This entry records a search among 11 films that contain silicon for one with a minimum direct gap of 4.37 eV, to within 0.10 eV. Candidates are calculated one after another using r2SCAN in VASP. The table below lists the mean nearest-neighbour distance of the candidates, taken from previous calculations.

| candidate | crystal structure | film | mean nearest-neighbour distance (Å) |
|---|---|---|---|
| SiO2(0001) | P3_221 | 7.3 Å | 1.58 |
| BeSiAs2(110) | I-42d | 7.5 Å | 2.25 |
| La3SiI5(010) | P-1 | 8.7 Å | 3.00 |
| Si2SnN4(010) | P2_1/m | 6.1 Å | 1.72 |
| ThSiO4(110) | I4_1/amd | 5.0 Å | 1.75 |
| Li2SiO3(110) | Cmc2_1 | 9.3 Å | 1.69 |
| ZnSiAsP(010) | Cc | 3.9 Å | 2.25 |
| SiC(100) | C2/m | 14.9 Å | 1.73 |
| HfSiC2(11-20) | R3m | 5.0 Å | 1.92 |
| TiSiO4(100) | C2/m | 13.3 Å | 1.79 |
| SiGeN2O(010) | Cc | 11.3 Å | 1.68 |

Earlier results for films that contain silicon show that those with a larger mean nearest-neighbour distance mostly have a smaller minimum direct gap. This trend guides the choice of candidates here.

The first calculation, for BeSiAs2(110), yielded 1.24 eV. Too low. Following the rule of thumb, SiO2(0001) was chosen next for its smaller mean nearest-neighbour distance of 1.58 Å, and it gave 4.37 eV. The result matches the target of 4.37 eV, so this is the crystal that was looked for. The search took two runs.